# Finding the biaxial strain in the (001) plane that sets the volume per atom of FeGe (P2_13)

The target is a volume per atom of 13.2 Å³ for FeGe (P2_13), with a tolerance of 0.1 Å³. The biaxial strain in the (001) plane is varied, and each setting is calculated with PET-OMat-S in UPET 0.3.1. Only the values 0, +1.5, +3 and +4.5 % can be sampled in the calculations.

The search begins at 0 %, which gives 12.7 Å³. The value so far is too low. We know that stretching a crystal usually gives it more volume. The next run therefore used +1.5 %. It gave 12.9 Å³.

The last step went the right way but not far enough. The next run is at +4.5 %, further on, and gives 13.5 Å³. A straight line through the last two runs reaches the target at about +3.0 %. The nearest available setting is +3 %, which gives 13.2 Å³. This result lies close enough to the target of 13.2 Å³. The search stops after four runs.